Using PBE in VASP, I searched for the biaxial strain in the (100) plane at which Al2Cu2SbPCl2 (C2) has a minimum direct gap of 1.62 eV, within 0.01 eV. Runs were only possible at -1.6, -0.8, 0, +0.8 and +1.6 %, so the answer is limited to those points.

First try: 0 %, which gives 1.57 eV. The result falls short, but one point can't tell which way to move. At +0.8 %, the second run gives 1.60 eV. Based on a straight line through the previous two runs, about +1.33 % should do it. Running at +1.6 %, the nearest option, gives 1.62 eV. With that, the target is met within tolerance and no further runs are needed.